My goal was to find, among 11 crystals that contain phosphorus, one whose formation energy comes to -0.670 eV/atom within 0.050 eV/atom. I ran PBE calculations in VASP for one candidate at a time. For each candidate, the volume per atom is known from calculations done before:

```
candidate            volume per atom (Å³)
In7Sb3As3P (Imm2)                   31.99
Ni2PCl (P-4m2)                      15.92
K2Ca2AsP (P4mm)                     32.88
Sn2Pb2P2BrCl (P2/m)                 28.35
CdP2 (Pna2_1)                       23.94
AlInSbP (Pm)                        28.02
TiCrP (P-62m)                       12.79
NdErFe12P7 (P-6)                    12.16
P2TeO8 (Pnnm)                       12.92
Sc5PN4 (I4/m)                       12.99
Al2InAsP2 (Cm)                      23.44
```

I chose with one rule in mind: for crystals that contain phosphorus, earlier results show the volume per atom and the formation energy mostly rise together, so a larger volume per atom points to a higher formation energy.

The first crystal I calculated was Al2InAsP2, which gave -0.444 eV/atom. That was too high. I tried Ni2PCl next, with a volume per atom of 15.92 Å³, which is smaller, and found -0.236 eV/atom. Ni2PCl went the wrong way, contrary to what I expected from its volume per atom. So volume per atom is only part of the picture, and I continued. We need a lower value and therefore a smaller volume per atom. The next candidate, NdErFe12P7 (12.16 Å³), yields -0.704 eV/atom. So this is the crystal I was looking for, and I stopped after three runs.